For Sn2SeS3 (R-3m), the biaxial strain in the (0001) plane is sought at which the density equals 4.519 g/cm³ within a tolerance of 0.020 g/cm³. The calculations use MACE-MPA-0 in MACE. At settings other than -2.4, -1.2, 0, +1.2 and +2.4 %, no runs could be done.

The search begins at 0 %, where the result is 4.606 g/cm³.

It is known that stretching a crystal usually lowers its density. With the current value too high, the search therefore moves to +1.2 %, where the result is 4.521 g/cm³.

With this value the tolerance is met, and the search is complete.